Using GPAW with r2SCAN, a series of runs is made to locate the biaxial strain in the (001) plane at which the volume per atom of AlIn3P4 (P-43m) matches 24.77 Å³ to within 0.05 Å³. Only the settings -2.4, -1.2, 0, +1.2 and +2.4 % are available for these runs.

A first calculation at 0 % returns 24.25 Å³. The value so far is too low. Since stretching a crystal usually gives it more volume, the next setting lies on the side this indicates, and +1.2 % gives 24.51 Å³. Fitting a straight line to the last two results puts the target at roughly +2.4 %. The closest setting that can be used is +2.4 %, and it gives 24.76 Å³. This is within tolerance of the target, so the search ends here.

All runs discussed in this section are collected in the table below, in chronological order.

```
strain (%),volume per atom (Å³)
0,24.25
1.2,24.51
2.4,24.76
```